Density screening across crystals of the CsCl type

Sought: a crystal, out of 11 crystals of the CsCl type, whose density is within 0.10 g/cm³ of 6.33 g/cm³. Method: revPBE. Program: the unnamed code. One candidate per run. Known mean atomic mass of the candidates:

```
candidate	mean atomic mass (u)
AlNi	43
YHg	145
TiNi	53
BeNi	34
PbSe	143
TiCo	53
LiHg	104
SnTe	123
NaCl	29
OsSi	109
AlRu	64
```

For crystals of the CsCl type, earlier results indicate that the density is mostly higher when the mean atomic mass is higher. This is used to select candidates.

1. AlRu is taken first. Result: 7.74 g/cm³.
2. Since the result exceeds the target, the search turns to BeNi, whose mean atomic mass is lower, at 34 u. Its result is 6.19 g/cm³.
3. The straight line through the two latest results reaches the target near a mean atomic mass of 37 u. The nearest candidate left is AlNi, at 43 u, which gives 5.77 g/cm³.
4. The rule fails for AlNi, whose result is further from the target. The mean atomic mass is not all that counts. Since the result falls short of the target, the search turns to TiNi, whose mean atomic mass is higher, at 53 u. Its result is 6.37 g/cm³.

TiNi gives 6.37 g/cm³ and so meets the target.